To determine at which strain along [100] under uniaxial stress the volume per atom of Si3GeO8 (P2/m) comes to 8.16 Å³ (within 0.01 Å³), we performed a series of PBEsol calculations with VASP 6.6.1. Runs can be carried out only at -2.4, -1.6, -0.8 and 0 %, with no intermediate settings.

We began at 0 %, which yields 8.24 Å³. So far the value is too high. It is known that stretching a crystal usually gives it more volume, and the search therefore continues with -1.6 %, for which we obtain 8.19 Å³.

A straight line through the last two runs reaches the target at about -2.56 %. The nearest available setting is -2.4 %, which gives 8.16 Å³. Since this is within the tolerance, the search is complete after three runs.

The table below lists all of the runs described above, in the order in which they were carried out.

| strain (%) | volume per atom (Å³) |
|---|---|
| 0 | 8.24 |
| -1.6 | 8.19 |
| -2.4 | 8.16 |